# Selecting from crystals of space group Pm-3m by their maximum zone-centre phonon frequencies without LO shift

This section searches 13 crystals of space group Pm-3m for a crystal with a maximum zone-centre phonon frequency without LO shift of 451 cm⁻¹, to within 10 cm⁻¹. Each candidate in turn is calculated in CP2K with PBE.

As a starting point, the bulk modulus of each candidate is taken from earlier calculations and shown in the table.

| candidate | bulk modulus (GPa) |
|---|---|
| Ti3AlGe | 90 |
| Al3RhN | 163 |
| Ta3NbC4 | 321 |
| TaV3C4 | 307 |
| Sc3CdC | 93 |
| Sc3AlC | 102 |
| Sc3AlSi | 61 |
| Sc3InN | 104 |
| RhRu3N | 281 |
| TaMo3C4 | 330 |
| Pb4SeS3 | 51 |
| Sc3AlGe | 59 |
| Sc3HfN4 | 221 |

In the search that follows, one guide is the trend seen earlier for crystals of space group Pm-3m: where the bulk modulus is higher, the maximum zone-centre phonon frequency without LO shift is mostly higher as well. The search starts with TaV3C4. Its maximum zone-centre phonon frequency without LO shift is 724 cm⁻¹. This is too high, so a crystal with a lower bulk modulus comes next: Sc3InN, with 104 GPa. It gives 456 cm⁻¹. This crystal is the one sought, and the search ends after two runs.